## Setting the biaxial strain in the (10-10) plane to reach a chosen density in Ge (P6_3/mmc)

For Ge (P6_3/mmc), we search for the biaxial strain in the (10-10) plane that brings the density to 5.49 g/cm³. A result within 0.02 g/cm³ counts as a match. The method is PBEsol, and the program is GPAW 26.7.0. The runs are limited to -3, -1.5, 0, +1.5 and +3 %.

We begin with a run at 0 %. It gives 5.25 g/cm³. The result was too low, so the setting had to change. From physics, stretching a crystal usually lowers its density. This points to -1.5 %, which gave 5.37 g/cm³. A straight line through the last two runs reaches the target at about -3.0 %. The nearest setting we can use is -3 %. It gives 5.48 g/cm³. This is within the tolerance of the target, so the search ends.